Among 14 films with (100) faces, we want one whose net spin moment per atom comes to 0.818 μB, within 0.050 μB. Calculations run one candidate at a time with PBE in the unnamed plane-wave code. The table below lists the density of states near the Fermi level for each candidate, taken from earlier calculations.

| candidate | crystal structure | film | DOS within 0.2 eV of the Fermi level (states/eV per atom) |
|---|---|---|---|
| Fe7Co2C3(100) | – | 8 Å, Co at the surface | 0.90 |
| Fe2CoNi(100) | Imm2 | 3.7 Å | 1.10 |
| NiPt(100) | C2/m | 4.4 Å | 1.80 |
| CoCu(100) | C2/m | 16.4 Å | 0.88 |
| CoPd(100) | C2/m | 17.4 Å | 1.22 |
| Ni3Pt(100) | C2/m | 12.7 Å | 1.66 |
| TiTa3NbC5(100) | – | 9 Å, Ti at the surface | 0.37 |
| Sr2HfRuO6(100) | I4/m | 11.4 Å | 0.21 |
| TiVO4(100) | I-4m2 | 5.7 Å | 0.26 |
| VO2(100) | P4_2/mnm | 9.2 Å | 0.40 |
| VW2MoSi8(100) | – | 9 Å, V at the surface | 0.62 |
| Mn2AlB2(100) | Cmmm | 5.8 Å | 0.63 |
| TaMn(100) | Cmmm | 11.1 Å | 0.80 |
| AlFe6AsN2(100) | I-42m | 10.4 Å | 0.87 |

Past results for films with (100) faces point the way: a higher density of states near the Fermi level has mostly come with a larger net spin moment per atom, and the choice follows from that.

1. The first candidate is CoPd(100), and its net spin moment per atom comes out as 1.125 μB.
2. Being too high, this points towards a lower density of states near the Fermi level. The candidate Fe7Co2C3(100), with a density of states near the Fermi level of 0.90 states/eV per atom, gives 1.396 μB.
3. The result for Fe7Co2C3(100) moved away from the target, against the rule of thumb, so the density of states near the Fermi level is clearly not all that counts. We carry on with the search. Being too high, this points towards a lower density of states near the Fermi level. The candidate VO2(100), with a density of states near the Fermi level of 0.40 states/eV per atom, gives 0.333 μB.
4. Following a straight line through the two latest results, we aim for a density of states near the Fermi level of about 0.63 states/eV per atom. That points to Mn2AlB2(100) (0.63 states/eV per atom), which gives 0.754 μB.
5. Below the target. TaMn(100) has a higher density of states near the Fermi level, 0.80 states/eV per atom, and gives 0.691 μB.
6. With TaMn(100), the result went the wrong way despite the rule of thumb. The density of states near the Fermi level is not the whole story, but we continue. Result too low. Moved to a higher density of states near the Fermi level with CoCu(100) (0.88 states/eV per atom): 0.814 μB.

With that, the crystal we were after is found, after six runs.